# Going through crystals that contain chlorine to match an elastic constant C13

Let's search 12 crystals that contain chlorine for one whose elastic constant C13 comes to 13.53 GPa, within 0.60 GPa, calculating one candidate at a time with PBE+D3(BJ) in SIESTA. We can write down the volume per atom for each candidate, since earlier calculations already give it:

| candidate | volume per atom (Å³) |
|---|---|
| Mg2AsCl (P3m1) | 22.8 |
| Cs2CdCl2F2 (I4/mmm) | 29.1 |
| Cs2CdCl4 (I4/mmm) | 33.6 |
| LiAgCl2 (R-3m) | 18.8 |
| Rb3BrCl2 (P-6m2) | 37.4 |
| Cs3BrCl2 (P-6m2) | 43.6 |
| Mg2BiCl (R3m) | 26.2 |
| RbLaCl4 (R-3m) | 31.1 |
| Mg2PCl (R3m) | 25.0 |
| KPb2PCl2 (P-6m2) | 28.8 |
| KSr2AsCl2 (P-6m2) | 31.1 |
| Mg2AsCl (R3m) | 26.1 |

Going by earlier results for crystals that contain chlorine, those whose volume per atom is larger mostly have an elastic constant C13 that is lower. That steers the next pick.

Starting with Mg2PCl, we get an elastic constant C13 of 19.53 GPa. The result exceeds the target, and the search turns to a larger volume per atom. The choice is RbLaCl4, at 31.1 Å³, which yields 18.77 GPa. The value is too high. A crystal with a larger volume per atom is taken next, Rb3BrCl2 (37.4 Å³), and gives 10.64 GPa. From a straight line through the last two results, we'd want a volume per atom around 35.2 Å³. That points to Cs2CdCl4 (33.6 Å³), with a result of 13.61 GPa. So this is the crystal we were looking for.